The question is which biaxial strain in the (111) plane brings the density of CuPd (CsCl type) to 11.309 g/cm³, within 0.010 g/cm³. Calculations with LDA in VASP 6.6.1 answer it. The available settings are -1.5, -1, -0.5 and 0 %. No others can be run.

At 0 %, the first result is 11.169 g/cm³. The value so far is too low. It is known that stretching a crystal usually lowers its density. This points to -0.5 %. The run there gave 11.237 g/cm³. The linear estimate from the last two runs is about -1.03 %. The closest setting on offer is -1 %. The result is 11.304 g/cm³. The result lies within the tolerance. No further runs are needed.